The search covers 12 films that contain scandium. Goal: a band gap of 1.457 eV, within 0.100 eV. Each candidate is run separately with PBEsol in VASP. Known from earlier calculations, the mean nearest-neighbour distance values of the candidates are as follows.

```
candidate         crystal structure                     film  mean nearest-neighbour distance (Å)
Sc2BiSBrO3(101)                   –    7 Å, S at the surface                                 2.12
YScAs2(110)                  P4/mmm                    8.4 Å                                 2.74
Sc3AlInN5(110)                 I4mm                    4.5 Å                                 2.08
Mg6Sc5In9(111)                    –  13 Å, Mg at the surface                                 3.06
ScTaC2(11-20)                  R-3m                    6.3 Å                                 2.09
LiScS2(11-20)                 P-6m2                   13.0 Å                                 2.46
Sc2GeTe4(100)                 I-4m2                    8.7 Å                                 2.79
ScAl2InO6(10-10)              P-3m1                   11.2 Å                                 1.90
Sc3Al2N5(100)                  C2/m                   13.3 Å                                 2.01
ScAgS2(11-20)                   R3m                    5.5 Å                                 2.42
ScZnAlO4(11-20)                 R3m                    4.8 Å                                 1.87
MgScAg2(110)                      –  10 Å, Mg at the surface                                 2.85
```

The choice rests on earlier results for films that contain scandium. There, the band gap is mostly smaller where the mean nearest-neighbour distance is larger.

1. ScZnAlO4(11-20) comes first, with a band gap of 2.887 eV.
2. Above target, so ScAgS2(11-20) is chosen for its larger mean nearest-neighbour distance of 2.42 Å. It yields 1.501 eV.

The search ends here, after two runs. This crystal is the one sought.